# Determination of the pressure that yields a prescribed band gap in RbPbI2Br (Pmmm)

A sequence of runs with r2SCAN in VASP is carried out to identify the pressure at which the band gap of RbPbI2Br (Pmmm) equals 2.556 eV within 0.060 eV. The settings considered here are restricted to 0, 1.5, 3 and 6 GPa.

The first run, at 1.5 GPa, yields 2.356 eV. The value is too low. To determine which way the setting should be changed, a further run is performed at 3 GPa, which gives 2.088 eV. From a straight line through the two most recent results, the target is expected at about 0.4 GPa. The run is made at 0 GPa, the nearest available setting, and gives 2.592 eV. This lies within the tolerance, and the search was concluded after three runs.